### Selecting from crystals that contain titanium by Young's modulus

The aim is to find, among 13 crystals that contain titanium, a crystal whose Young's modulus is 199 GPa to within 8 GPa. The Young's modulus was computed with PBE in CP2K, one candidate at a time.

From earlier calculations, the volume per atom of each candidate is known. We list these values here.

```
candidate	structure	volume per atom (Å³)
TiWTe8	P422	30.5
TiNiSb	half-Heusler	17.7
TiAl	P4/mmm	16.2
TiCO4	F-43m	16.7
TiCoAs	half-Heusler	14.8
Ti3Au	Cu3Au type	16.9
TiWO4	Cmmm	11.0
BaSrTiSnO6	Pmm2	13.9
Ti3NbSi2Ge2	Pmmm	15.8
HfTiC2	P4/mmm	11.3
TiAlCoPt	Pmmm	13.9
TiO2	rutile	10.7
TiAlCoAg	P4mm	14.6
```

For crystals that contain titanium, earlier results indicate that the Young's modulus is mostly lower where the volume per atom is larger. The choice of candidates follows this trend.

We started with TiCO4, which gives 95 GPa.

The result falls short of the target, which points to a crystal with a smaller volume per atom. For TiWO4, with 11.0 Å³, the value is 271 GPa.

The value lies above the target. A crystal with a larger volume per atom is therefore next: TiAlCoAg, whose volume per atom is 14.6 Å³. It gives 131 GPa.

The value lies below the target. A crystal with a smaller volume per atom is therefore next: HfTiC2, whose volume per atom is 11.3 Å³. It gives 443 GPa.

This is above the target, so we turned to BaSrTiSnO6, whose volume per atom of 13.9 Å³ is larger. Its result is 192 GPa.

This crystal therefore meets the requirement, and no further candidates need to be calculated.